The task is to identify, among 10 sheets that contain indium, a crystal whose ionisation energy equals 5.65 eV within 0.02 eV. Calculations are performed with LDA in VASP for one candidate at a time. Earlier calculations provide the mean nearest-neighbour distance for every candidate, and these values are collected in the table below.

| candidate | form | mean nearest-neighbour distance (Å) |
|---|---|---|
| GaIn3Se3S | single layer | 2.50 |
| InTe | parallel, Te over Te | 2.78 |
| GaInSe2 | 2 layers | 2.53 |
| GaInTe2 | single layer | 2.65 |
| In2TeSe | 2 layers | 2.71 |
| InSe | 3 layers | 2.62 |
| InBiS3 | single layer | 2.62 |
| Ga5In3Se8 | single layer | 2.47 |
| In3TeSeS | single layer | 2.59 |
| In2Se3 | single layer | 2.58 |

For sheets that contain indium, earlier results indicate that a larger mean nearest-neighbour distance mostly comes with a lower ionisation energy, so the next candidate is picked accordingly.

The first candidate is GaInTe2, for which the ionisation energy comes out as 5.59 eV. This is too low, so the next candidate should have a smaller mean nearest-neighbour distance. We choose InSe, whose mean nearest-neighbour distance is 2.62 Å, and obtain 5.65 eV. With this value inside the tolerance, the crystal sought has been found, and the search ends after two runs.